Calculations with PBEsol in the unnamed code serve to determine the biaxial strain in the (100) plane at which TiSi (Pnma) reaches a maximum zone-centre phonon frequency without LO shift of 473.12 cm⁻¹, within 1.00 cm⁻¹. Calculations can be carried out only at the following settings: -0.8, 0, +0.8 and +1.6 %.

A first run at 0 % yields 464.84 cm⁻¹. A second run at +0.8 % is needed, as the value is too low and one point does not show the direction. It gives 456.26 cm⁻¹. A straight line through the last two runs reaches the target at about -0.77 %. The nearest available setting is -0.8 %, which gives 472.86 cm⁻¹. The search is complete, since this value is within the tolerance.